At which biaxial strain in the (001) plane does the volume per atom of Ba2CoMoO6 (Fm-3m) come to 13.02 Å³, within 0.02 Å³? This is answered with PBEsol in Quantum ESPRESSO 7.5. The available runs are limited to -2, -1, 0, +1 and +2 %.

Starting at 0 %, the value is 12.79 Å³. The next run uses +2 % and gives 13.03 Å³. This choice follows from the last result, which was too low, and from the fact that stretching a crystal usually gives it more volume. The result is close enough to the target. The search took two runs.